For ZnCdSeS (P3m1), we look for the pressure that brings the minimum direct gap to 0.706 eV, allowing a tolerance of 0.004 eV. Each run is a PBE+D3(BJ) calculation in GPAW. Before these calculations, the structures were relaxed with a different method, PBE. For this question, results are available only for 0, 1, 2 and 4 GPa.

A first run at 0 GPa gives a value of 0.682 eV. Since the first run sat at an extreme setting and gave too low a value, only one direction is left to search. The next run used 2 GPa. It gave 0.727 eV. By a linear estimate through the last two runs, the target lies near 1.1 GPa. The run at 1 GPa, the nearest available setting, gives 0.706 eV. This value is close enough to the target, so the search is finished.